What biaxial strain in its plane gives InI (single layer) the ionisation energy we want?

At which biaxial strain in its plane does the ionisation energy of InI (single layer) reach 5.16 eV, give or take 0.01 eV? Calculations with HSEsol in VASP 6.6.1 can answer that. The atomic positions and cell shapes come from an earlier relaxation with PBEsol. Only -1.6, -0.8, 0, +0.8 and +1.6 % are available as settings for the runs.

A first calculation at 0 % yields 5.10 eV. The value is below the target, and it is not yet clear which way the setting should change. At -1.6 % the result is 5.01 eV. A straight line through the last two runs reaches the target at about +1.07 %. The nearest available setting is +0.8 %, which gives 5.16 eV. With this result inside the tolerance, the search is complete after three runs.